## Lattice parameter a of LiBC (P6_3/mmc) as a function of pressure

The aim is the pressure giving LiBC (P6_3/mmc) a lattice parameter a of 2.6918 Å, within 0.0020 Å, found by PET-MAD-S 1.6 calculations in UPET. The computed data cover only the settings 0, 3, 6 and 12 GPa.

The first run, at 6 GPa, gives 2.7144 Å. It is known that pressure usually shortens the lattice parameters. As the value obtained so far is too high, 12 GPa is chosen next and yields 2.6910 Å. The result matches the target of 2.6918 Å within the tolerance, so the search ends after two runs.